### Selection of a crystal of prescribed substitution energy from bismuth-doped crystals

Objective: one of 10 bismuth-doped crystals with a substitution energy of 2.9 eV, to within 0.2 eV. Method: PBE in VASP, one candidate per run. For each candidate, the distance to the site's neighbours is available from earlier calculations and is given in the table below.

```
candidate   crystal structure                      defect  mean distance to neighbours (Å)
ZrSiC2                   P3m1  Bi-doped, cell of 36 atoms                             2.32
TiSnPb2O6                P4mm  Bi-doped, cell of 40 atoms                             2.20
CdSnS3                    R-3  Bi-doped, cell of 30 atoms                             2.79
SiGeO4               P2_12_12  Bi-doped, cell of 24 atoms                             2.16
Ag4SeS                   Amm2  Bi-doped, cell of 24 atoms                             2.93
MgCu4Sn                 F-43m  Bi-doped, cell of 24 atoms                             3.03
Si3GeSn2N8                 Pm  Bi-doped, cell of 28 atoms                             2.16
ZnCdSnO4                 Pmma  Bi-doped, cell of 28 atoms                             2.27
HfSnO4                   Cmmm  Bi-doped, cell of 24 atoms                             2.23
Si2GeSn                  P3m1  Bi-doped, cell of 36 atoms                             2.72
```

For bismuth-doped crystals, a lower substitution energy is mostly found together with a larger distance to the site's neighbours, according to earlier results. Candidates are chosen accordingly. Initial candidate: Bi-doped HfSnO4, with 8.2 eV. The next candidate, Bi-doped Ag4SeS, has a larger distance to the site's neighbours of 2.93 Å, chosen because the last result was too high. Its result is 1.3 eV. A straight line through the last two results places the target at a distance to the site's neighbours of about 2.77 Å. The closest remaining candidate is Bi-doped CdSnS3 (2.79 Å), which gives 0.8 eV. The rule of thumb fails for Bi-doped CdSnS3, showing that distance to the site's neighbours is an incomplete guide. Further candidates are evaluated. Since we are below the target, we look for a smaller distance to the site's neighbours. For Bi-doped ZrSiC2 it is 2.32 Å, and the result is 3.0 eV. With this result, the crystal matching the target of 2.9 eV is found.